# Minimum direct gap of GaBSbP (P3m1) as a function of biaxial strain in the (0001) plane

This entry determines the biaxial strain in the (0001) plane at which GaBSbP (P3m1) attains a minimum direct gap of 0.745 eV, within a tolerance of 0.030 eV. The calculations use PBEsol and were run in ABINIT. Only the settings 0, +1, +2 and +3 % are accessible to calculation.

A first calculation at 0 % yields 0.827 eV. A value that is too high at the extreme setting used first confines the search to one side. Accordingly, the next run is made at +1 % and gives 0.677 eV. No available setting meets the tolerance. The results for 0 % and +1 %, which are neighbours, enclose the target of 0.745 eV, and linear interpolation between them places it at about +0.5 %. The nearest result is that of +1 %, namely 0.677 eV.